Mean nearest-neighbour distance of SiSn3 (P-4m2) as a function of biaxial strain in the (100) plane

The task is to determine the biaxial strain in the (100) plane that brings the mean nearest-neighbour distance of SiSn3 (P-4m2) to 2.67 Å, allowing a deviation of 0.01 Å. Each run is a PBE+SOC calculation in SIESTA. Consider only -4.5, -3, -1.5 and 0 %, since runs at any other setting are not possible here.

The first run, at 0 %, gives 2.73 Å. With the value too high, the next setting is chosen on the side indicated by the fact that stretching a crystal usually moves its atoms apart. This is −3 %, and the result is 2.69 Å. A linear estimate based on the last two runs gives about −4.5 %. At −4.5 %, the nearest available setting, the result is 2.67 Å. The tolerance is satisfied, and the search is complete.